For BN (wurtzite), the isotropic strain is to be found at which the volume per atom equals 6.52 Å³ to within 0.03 Å³. The question is answered by calculations with PBE, using the unnamed plane-wave code. No settings other than 0, +0.6, +1.2, +1.8, +2.4 and +3 % were considered in the calculations.

The first run, at +0.6 %, gives 6.08 Å³.

The next run used +2.4 %, which gave 6.41 Å³. This setting was chosen on the side indicated by physics, since a stretched lattice has more volume per atom and the preceding value was too low.

The target is estimated at about +3.00 % by a straight line through the two latest runs. The nearest setting that can be used is +3 %, and it gives 6.52 Å³.

The deviation from the target is within the tolerance. The search was therefore closed.